For Cu2AgPt (R-3m), the strain along [0001] under uniaxial stress is sought at which its density comes to 12.417 g/cm³, within 0.009 g/cm³, by means of PBE calculations performed with VASP. Calculations are available only at -1.6, -0.8, 0, +0.8 and +1.6 %, so the answer can be given only in terms of these settings.

Starting at 0 %, the first run returns 12.324 g/cm³.
The value obtained so far is too low, and since stretching a crystal usually lowers its density, the next run was placed at -0.8 %, which gave 12.371 g/cm³.
A linear estimate from the two latest runs gives about -1.58 % for the target, and the nearest available setting, -1.6 %, produces 12.415 g/cm³.
This lies within the tolerance of the target, and the search therefore ends here.